### Which of the crystals that contain rhodium has the wanted elastic constant C13

The aim is to find, among 11 crystals that contain rhodium, one with an elastic constant C13 of 96.15 GPa, within 5.00 GPa. Candidates are calculated one at a time with HSE06 in the unnamed code.

Each candidate's volume per atom, known from earlier calculations, is given in the following table.

| candidate | structure | volume per atom (Å³) |
|---|---|---|
| Al3Rh | P6_3/mmc | 15.1 |
| GaRh5P | P4/mmm | 13.7 |
| In2Rh | P4/mmm | 21.0 |
| NbCo2Rh | P4/mmm | 12.5 |
| Al4Co2RhRu | I4/mmm | 12.2 |
| NbRhIr2 | P4/mmm | 14.5 |
| NbAl5Rh4 | P4/mmm | 13.8 |
| TiAl5Rh | P4/mmm | 15.9 |
| RhPb | NiAs type | 20.3 |
| NbNi2Rh | P4/mmm | 12.8 |
| Al3Rh2Ru | P4/mmm | 13.1 |

Among crystals that contain rhodium, a larger volume per atom has mostly gone with a lower elastic constant C13 in earlier results. The search uses this as a guide.

For the first candidate, Al4Co2RhRu, the result is 117.62 GPa.

Too high. Next comes Al3Rh2Ru, whose volume per atom is larger at 13.1 Å³, and it gives 128.23 GPa.

The result for Al3Rh2Ru moved away from the target, against the rule of thumb, so volume per atom is not all that counts. The search goes on. Since the result is too high, NbRhIr2 is chosen for its larger volume per atom (14.5 Å³). It gives 228.91 GPa.

Contrary to the rule of thumb, the value for NbRhIr2 is further from the target, so more than volume per atom matters. The search proceeds. In2Rh follows, as its volume per atom of 21.0 Å³ is larger and the last result was too high. The result is 76.01 GPa.

The last two results, joined by a straight line, suggest a volume per atom near 20.1 Å³. Next is RhPb (20.3 Å³), the closest remaining, with 98.90 GPa.

The search is complete, since this crystal's result is within the tolerance.